Matching a desired maximum zone-centre phonon frequency without LO shift across crystals that contain lead

The aim was to identify, among 11 crystals that contain lead, a crystal whose maximum zone-centre phonon frequency without LO shift is 340 cm⁻¹ to within 10 cm⁻¹, with each candidate calculated in turn by PET-OMat-S in UPET.

The following table collects the volumes per atom of the candidates, which are known from earlier calculations.

| candidate | volume per atom (Å³) |
|---|---|
| Sn2PbTe2Se (P2_1/m) | 31.941 |
| Ge2Pb3C (P3m1) | 28.659 |
| ZnCu2PbSe4 (I-4) | 24.607 |
| MgSnPbS3 (P3m1) | 23.239 |
| VAg2PbO4 (P-6m2) | 16.574 |
| MgPbBi2 (P4/mmm) | 29.661 |
| Li6CoPb2 (P-62m) | 18.749 |
| Mg2Sn2PbS5 (I4/mmm) | 23.053 |
| Ru4SiPb3 (R3) | 18.068 |
| ZrPb (CsCl type) | 24.150 |
| Pb2TeSe (P3m1) | 40.918 |

In earlier results for crystals that contain lead, crystals with a larger volume per atom mostly had a lower maximum zone-centre phonon frequency without LO shift, which guides the selection here.

The search starts with ZrPb, which yields a maximum zone-centre phonon frequency without LO shift of 134 cm⁻¹.

The value lies below the target, and the next candidate, VAg2PbO4, has a smaller volume per atom of 16.574 Å³. It yields 673 cm⁻¹.

On a linear estimate, the target should be met at a volume per atom near 21.255 Å³. Mg2Sn2PbS5, with a volume per atom of 23.053 Å³, is the nearest of the remaining crystals and gives 324 cm⁻¹.

With the result below the target, we turned to Li6CoPb2, whose volume per atom of 18.749 Å³ is smaller, and found 340 cm⁻¹.

This crystal is therefore the one that was looked for, and the search ends after four runs.